### Finding a crystal with a chosen minimum direct gap among crystals of space group I-4

Out of 14 crystals of space group I-4, the goal is one with a minimum direct gap of 2.429 eV, within 0.100 eV. Candidates are calculated one after another with r2SCAN in VASP. Previous calculations have already provided the mean nearest-neighbour distance of all candidates, as shown here:

| candidate | mean nearest-neighbour distance (Å) |
|---|---|
| YAlGa2N4 | 1.9697 |
| Al2HgTe4 | 2.6677 |
| Zn2AlPN4 | 1.7770 |
| MgHgGe2As4 | 2.4902 |
| Tl2HgTe4 | 2.8655 |
| Cu2ZnSnS4 | 2.3224 |
| InCu2BSe4 | 2.2407 |
| AlPS4 | 2.0855 |
| Li2HgI4 | 2.7769 |
| GeSnSe4 | 2.3974 |
| Ga4InAs5 | 2.4725 |
| BeTeO4 | 1.6566 |
| SiGeSn2O8 | 1.7783 |
| Zr2HfTiO8 | 1.9732 |

Among crystals of space group I-4, a larger mean nearest-neighbour distance has mostly gone together with a smaller minimum direct gap in earlier results, and we can use that to pick candidates.

1. The first candidate is Tl2HgTe4, and its minimum direct gap comes out at 0.164 eV.
2. To bring the value up, the next candidate needs a smaller mean nearest-neighbour distance. That is InCu2BSe4, with 2.2407 Å, which gives 0.973 eV.
3. That is too low, so the next candidate should have a smaller mean nearest-neighbour distance: SiGeSn2O8, with 1.7783 Å. It gives 2.406 eV.

So this crystal is the one, found after three runs.